Here I look among 14 crystals of space group Pm-3m for one with a mean nearest-neighbour distance of 2.49 Å within 0.04 Å, calculating each candidate in turn with PBEsol in Quantum ESPRESSO.

For every candidate the mean atomic mass is known beforehand:

```
candidate  mean atomic mass (u)
BaPb3Se4                  134.4
Ba3CdF8                    56.4
Ca3PCl3                    36.8
Li3TaTe4                   89.0
Ca4Te3S                    71.9
Rb4I3F                     92.7
Mg3SbN                     41.7
La3ScAs4                   95.2
ScAl3N4                    22.7
Mn3SnN                     59.5
SrCd3F8                    48.1
Pb4Se3S                   137.2
ScPb3Se4                  122.8
Mg3H3N                     12.8
```

I choose using a trend from earlier results for crystals of space group Pm-3m: where the mean atomic mass is higher, the mean nearest-neighbour distance is mostly larger as well. I start with La3ScAs4, whose mean nearest-neighbour distance comes out as 2.99 Å. To bring the value down I need a lower mean atomic mass, so I calculate SrCd3F8 (48.1 u) and find 2.36 Å. I draw a straight line through the last two results. It meets the target at a mean atomic mass near 57.8 u, so I take Ba3CdF8, with 56.4 u, and get 2.48 Å. This is the crystal I was looking for, found after three runs.